Reaching a target volume per atom in SnGeSiC (Cm) by varying the biaxial strain in the (001) plane

The aim is to find the biaxial strain in the (001) plane at which the volume per atom of SnGeSiC (Cm) reaches 18.074 Å³, within 0.070 Å³. Calculations with PBE in VASP are used to answer this. Only the settings -3, -1.5, 0, +1.5 and +3 % were available for the runs.

The first run, at 0 %, gives 18.768 Å³. At this point the result is too high. It is known that stretching a crystal usually gives it more volume. This points the search toward -1.5 %, where the value is 18.401 Å³.

A straight line through the last two runs reaches the target at about -2.8 %. The nearest available setting is -3 %, which gives 18.061 Å³. This is within the tolerance of the target, so the search ends here.

All runs are collected in the following table in the order in which they were carried out.

| strain (%) | volume per atom (Å³) |
|---|---|
| 0 | 18.768 |
| -1.5 | 18.401 |
| -3 | 18.061 |